# Screening crystals that contain iodine for a target minimum direct gap

The question is which of 10 crystals that contain iodine has a minimum direct gap of 1.26 eV, within 0.10 eV. The minimum direct gap is calculated with rev-vdW-DF2 in Quantum ESPRESSO, one candidate after the other.

The table lists the mean nearest-neighbour distance of each candidate from earlier calculations.

| candidate | mean nearest-neighbour distance (Å) |
|---|---|
| HgI2 (P4_2/nmc) | 2.845 |
| IrTe6I3 (R-3c) | 2.827 |
| GePbI2Br2 (R-3m) | 3.049 |
| GePbI2F2 (R-3m) | 2.800 |
| Ge2SbSe2I3 (Cmcm) | 2.846 |
| BaIBr (P3m1) | 3.302 |
| TiAsI (P3m1) | 2.630 |
| GePbI2Cl2 (R-3m) | 2.986 |
| KI (Cmcm) | 3.486 |
| SnI4 (P-43m) | 2.714 |

The search relies on a rule for crystals that contain iodine. From earlier results, those with a larger mean nearest-neighbour distance mostly show a larger minimum direct gap.

The search begins with HgI2, which gives 0.95 eV. Below the target, so we move to a larger mean nearest-neighbour distance. Ge2SbSe2I3 has 2.846 Å and gives 0.91 eV. Ge2SbSe2I3 goes the wrong way. The mean nearest-neighbour distance alone does not decide the result. We continue. Since the value is too low, we look for a larger mean nearest-neighbour distance. GePbI2Cl2 has 2.986 Å. It gives 1.33 eV. The search is complete. This is the crystal it was looking for.